## Screening crystals of space group I4mm by Young's modulus

Among 12 crystals of space group I4mm, I looked for one with a Young's modulus of 107.42 GPa to within 10.00 GPa, running PET-OMat-S in UPET on one candidate after the other.

Earlier calculations already provide the mean nearest-neighbour distance of all candidates:

```
candidate    mean nearest-neighbour distance (Å)
Fe2Co2Au3                                 2.6081
SrCo2SeC                                  2.2544
SrAg2BiP                                  2.8374
NiCu4Ag2                                  2.5393
EuAl3Ga                                   2.7207
HfTiVN3                                   2.0744
SrGaNi2Si                                 2.5018
Ni2Pt2SiGe3                               2.4660
TiTaWC3                                   2.1428
CeNi2SiGe                                 2.4866
Al3NiRu                                   2.5310
Al2NiAgRu                                 2.5620
```

For crystals of space group I4mm, earlier results link a larger mean nearest-neighbour distance to a lower Young's modulus in most cases. This is used to pick the next candidate. The search begins with Al2NiAgRu, which gives 177.44 GPa. To bring the value down, the next candidate has a larger mean nearest-neighbour distance: EuAl3Ga (2.7207 Å). The result is 82.90 GPa. Drawing a straight line through the last two results gives a mean nearest-neighbour distance of roughly 2.6795 Å. The closest remaining match is Fe2Co2Au3 at 2.6081 Å, with a result of 102.34 GPa. That result is within the tolerance of the target, so this is the crystal the search was after.